Finding the thickness of a film with (0001) faces at which MgSnO3 (R-3) attains a chosen electron affinity

I sought the thickness of a film with (0001) faces at which the electron affinity of MgSnO3 (R-3) reaches 2.5 eV within 0.1 eV, using PBEsol calculations in VASP 6.6.1. Calculations can be carried out only at the following settings: 4.7, 9.4, 14.1 and 18.8 Å.

I began at 14.1 Å and obtained 3.2 eV. With the result above the target and no direction yet known, I tried 9.4 Å next, which gave 3.1 eV.

Since the change was in the right direction but too small, I pushed further, to 4.7 Å, and found 2.5 eV. This lies within the tolerance around the target of 2.5 eV, so I ended the search after three runs.

The table below lists all the runs described above in the order in which I carried them out.

```
thickness (Å)  electron affinity (eV)
14.1                              3.2
9.4                               3.1
4.7                               2.5
```